Among 14 crystals that contain calcium, the one with a mean nearest-neighbour distance of 3.25 Å, within 0.04 Å, is sought. Candidates are calculated one after another with PBEsol, using VASP.

The mean atomic mass of each candidate is already known and is listed below.

| candidate | mean atomic mass (u) |
|---|---|
| CaZrCo4Si4 (C2/m) | 48 |
| CaLiGa2 (F-43m) | 47 |
| BaCaWMoO8 (I-4) | 49 |
| CaLi2GeO4 (I-42m) | 24 |
| Ca2FeCoO6 (Fm-3m) | 29 |
| CaPbS2 (P4/mmm) | 78 |
| Ba4CaO5 (I4/m) | 67 |
| BaCaMgTeO6 (F-43m) | 43 |
| CaIn3 (Cu3Au type) | 96 |
| SrCa2AsN (P4/mmm) | 51 |
| CaSe3C (R-3c) | 58 |
| SrCaC2O6 (R-3) | 25 |
| CaY4CdSe8 (F-43m) | 81 |
| BaCaPI (Pmm2) | 84 |

Among crystals that contain calcium, earlier calculations indicate that those with a higher mean atomic mass generally also have a larger mean nearest-neighbour distance, and the selection was made on this basis.

1. The search begins with BaCaWMoO8, which gives 1.92 Å.
2. This result is too low, so a crystal with a higher mean atomic mass is taken next: CaIn3, with 96 u. It gives 3.28 Å.

This crystal is therefore the one sought.